The search runs over 10 crystals of three elements. The target minimum direct gap is 3.5 eV, within 0.2 eV. One candidate at a time gets an HSE06 calculation in VASP. The geometries were fixed in advance. They had been relaxed with PBE. For each candidate, the mean atomic mass is already known. Here it is:

| candidate | mean atomic mass (u) |
|---|---|
| AlAsO4 (P3_221) | 27.65 |
| HfPbO4 (P-4m2) | 74.95 |
| NaLiTe2 (P6_3/mmc) | 71.28 |
| SnSiO4 (I-4) | 35.13 |
| AlBi3O6 (R3) | 74.99 |
| HfTi3O8 (Cmmm) | 37.51 |
| Hf3SiO8 (C2/m) | 57.63 |
| La4Te3N2 (Pnnm) | 107.38 |
| ScTaO4 (P2_1/c) | 48.32 |
| K2PtBr6 (Fm-3m) | 83.63 |

Among crystals of three elements, earlier results link the two properties. A higher mean atomic mass mostly comes with a smaller minimum direct gap. That guides the next choice.

First up is SnSiO4, which gives 5.2 eV. The result is too high, so the next mean atomic mass should be higher. Hf3SiO8 has 57.63 u. It gives 4.3 eV. The last two results define a straight line. That line reaches the target near a mean atomic mass of 77.63 u. So we take AlBi3O6, at 74.99 u, and get 3.6 eV. This is close enough to 3.5 eV. So this crystal is the one we wanted.